The task: find among 9 crystals that contain aluminium one whose elastic constant C44 is 26.0 GPa, within 2.0 GPa. I worked through the candidates one at a time with PET-OMAD-S in UPET.

For each candidate, the volume per atom is known from earlier calculations. Here are the values.

| candidate | volume per atom (Å³) |
|---|---|
| Al2CdTe4 (I-4) | 31.64 |
| Al4AsPS3 (P-6m2) | 19.12 |
| AlCu2Ru (Heusler) | 12.47 |
| ZnAlPS (R3m) | 19.83 |
| InAlSb2 (P-4m2) | 31.72 |
| Al4Ga2P5N (P3m1) | 18.79 |
| Al3Ga2AsP4 (R3m) | 20.80 |
| AlPt (CsCl type) | 14.32 |
| AlInAs2N4 (P3m1) | 13.51 |

Earlier results offer a useful hint for crystals that contain aluminium. Those with a larger volume per atom mostly have a lower elastic constant C44, so I chose with that in mind.

I started with Al4Ga2P5N, which gives 35.9 GPa. That is too high, so next comes a crystal with a larger volume per atom: Al3Ga2AsP4, with 20.80 Å³. It gives 36.0 GPa. That step with Al3Ga2AsP4 took me further from the target, which shows that the volume per atom is not everything. The search goes on. Since the value is too high, I chose Al2CdTe4, with a volume per atom of 31.64 Å³, which is larger. The result is 26.5 GPa. This crystal fits the target of 26.0 GPa, and I stopped there after three runs.